Finding the thickness of a film with (110) faces that gives Na2Se (antifluorite) the mean nearest-neighbour distance we want

At which thickness of a film with (110) faces does Na2Se (antifluorite) reach a mean nearest-neighbour distance of 2.916 Å, within 0.003 Å? I worked this out with PBE calculations in VASP. The setup allows runs at 4.8, 9.7, 14.5 and 19.4 Å, but not at any other setting.

Starting at 19.4 Å, the calculation gave 2.926 Å. After the first result came back too high at an end of the range, the search could only go one way. 14.5 Å was next in line and returned 2.915 Å. That was close enough, so the search ended after two runs.